**Which of the crystals that contain hafnium reaches the wanted minimum direct gap?**

Among 13 crystals that contain hafnium, we look for a minimum direct gap of 2.76 eV, within 0.10 eV. One candidate at a time, r2SCAN+rVV10 calculations in the unnamed code give the minimum direct gap. For each candidate, we already know the volume per atom from previous calculations. The table collects these values.

\begin{tabular}{lrr}
\hline
candidate & structure & volume per atom (Å³) \\
\hline
ZrHf3S8 & P-3m1 & 22.5 \\
Hf2SeS3 & P3m1 & 23.1 \\
ZrHfTi2O8 & Pmmm & 11.5 \\
Ba2HfTiO6 & P4/mmm & 13.6 \\
HfSi5C6 & P3m1 & 11.2 \\
ZrHfSe4 & C2/m & 25.4 \\
HfAl2PbO6 & R32 & 10.3 \\
HfS2 & CdI2 type & 22.4 \\
SrHfAl2O6 & R32 & 10.1 \\
La2HfPbO6 & R-3 & 15.9 \\
HfSe2 & P6\_3/mmc & 25.3 \\
HfSn3O8 & C2/m & 12.1 \\
MgHfGe2O5 & P3m1 & 15.0 \\
\hline
\end{tabular}

The choice of candidates follows earlier results for crystals that contain hafnium, in which those with a larger volume per atom mostly show a smaller minimum direct gap. We start with MgHfGe2O5, which gives 1.48 eV. The result is too low. Next comes SrHfAl2O6, whose volume per atom is smaller at 10.1 Å³, and it yields 4.38 eV. Fitting a straight line to the last two results gives about 12.8 Å³ for the volume per atom. The closest candidate left is HfSn3O8 (12.1 Å³), which yields 2.75 eV. This crystal meets the target of 2.76 eV, so the search ends after three runs.